Selecting from crystals that contain silicon by minimum direct gap

Here the search runs over 8 crystals that contain silicon, seeking a minimum direct gap of 0.662 eV within 0.100 eV. We compute one candidate at a time, with PW91 in SIESTA 5.4.2. We take the structures as relaxed with PBEsol, a separate method from the one behind the tabulated values. As a guide, the following table lists the mean atomic mass of each candidate, which is known beforehand.

```
candidate           mean atomic mass (u)
SiSn2CO8 (P3m1)                       34
ZrSi2GeO8 (C2)                        29
Si5Ge3 (Amm2)                         45
SnSiO4 (C222_1)                       35
In2SiGeO7 (Cm)                        40
Si2N2O (Cmc2_1)                       20
HfTiSiSnO8 (I-4m2)                    42
SiC (wurtzite)                        20
```

Among crystals that contain silicon, a higher mean atomic mass has mostly gone together with a smaller minimum direct gap in earlier results, and we use this to choose. For the first candidate, Si2N2O, the calculation gives 5.178 eV. The result lies above the target. We therefore move to Si5Ge3, with a higher mean atomic mass of 45 u, and obtain 0.634 eV. The result for Si5Ge3, 0.634 eV, lies within the tolerance, so we stop here.